The question is at which biaxial strain in the (0001) plane the minimum direct gap of ZnBe5Cd3Hg3S12 (P31m) reaches 0.452 eV, within 0.040 eV. Calculations with PBE in GPAW 26.7.0 answer it. Before these calculations, the geometries were relaxed with r2SCAN. Calculations are available only at -4.5, -3, -1.5 and 0 %, so the answer must be chosen from these settings.

Starting at 0 % gives 0.811 eV.

The opening run, at the outermost setting, returned a value that is too high. The remaining candidates all lie on one side of it, so -1.5 % follows, with a result of 0.700 eV.

A linear estimate places the target at about -4.9 %. At -4.5 %, the nearest available setting, the result is 0.362 eV.

A straight line through the two latest results gives about -3.7 % for the target. The nearest available setting, -3 %, yields 0.551 eV.

No available setting meets the target. The results for -4.5 % and -3 %, which are neighbouring settings, bracket 0.452 eV, but neither lies within the tolerance. The closer is -4.5 %, with 0.362 eV, and a straight line between the two results reaches 0.452 eV at about -3.8 %.